One at a time, 9 crystals that contain magnesium are calculated with rVV10 in the unnamed code until one has an elastic constant C11 of 99 GPa, within 2 GPa.

Values of mean nearest-neighbour distance for the candidates come from earlier calculations and are given below.

| candidate | mean nearest-neighbour distance (Å) |
|---|---|
| MgSn3O4 (P4mm) | 2.17 |
| MgSc2Se4 (R-3m) | 2.57 |
| MgAsSe3 (R-3) | 2.46 |
| MgH2O2 (P-3m1) | 1.20 |
| MgAu (CsCl type) | 2.88 |
| MgI2 (P4_2/nmc) | 2.76 |
| MgGe2Br6 (P-3m1) | 2.81 |
| MgSnO2 (P4mm) | 2.07 |
| MgGa2Se4 (R-3m) | 2.46 |

In earlier results for crystals that contain magnesium, the elastic constant C11 was mostly lower where the mean nearest-neighbour distance was larger. This rule, limited to crystals that contain magnesium, informs the selection.

The search starts with MgAsSe3, whose elastic constant C11 comes out at 80 GPa. Too low. The next candidate should have a smaller mean nearest-neighbour distance, so MgSn3O4 (2.17 Å) is tried. It gives 98 GPa. That result meets the target of 99 GPa, and the search stops after two runs.